This page records a search among 11 crystals of space group Cm for a band gap of 0.5 eV (tolerance 0.1 eV). Each candidate was calculated individually with LDA as implemented in GPAW. Before these calculations, all structures were relaxed with PBE. For every candidate, the mean atomic mass is known beforehand and given below.

```
candidate	mean atomic mass (u)
TaNbS5	62.02
ScTa2GaO8	50.38
Al2Ga3InN6	38.50
AlGa4N5	37.59
In3Sb2As	110.48
TaNbAsP	94.94
AlGa4InN6	42.06
AlGa4P5	46.07
In2AsP	83.88
Zr2Hf3C2N3	78.40
AlGa4As5	68.05
```

Among crystals of space group Cm, a higher mean atomic mass has in earlier results mostly gone together with a smaller band gap, and the search makes use of this. The value obtained for AlGa4InN6, the starting candidate, is 1.6 eV. The value lies above the target. AlGa4As5, whose mean atomic mass is higher at 68.05 u, is therefore calculated next and gives 0.3 eV. Linear estimate from the last two results: a mean atomic mass of about 64.05 u. The closest remaining candidate is TaNbS5, at 62.02 u. It gives 0.5 eV. Since the value is within the tolerance, this crystal is identified as the one sought, and no further candidates need to be examined.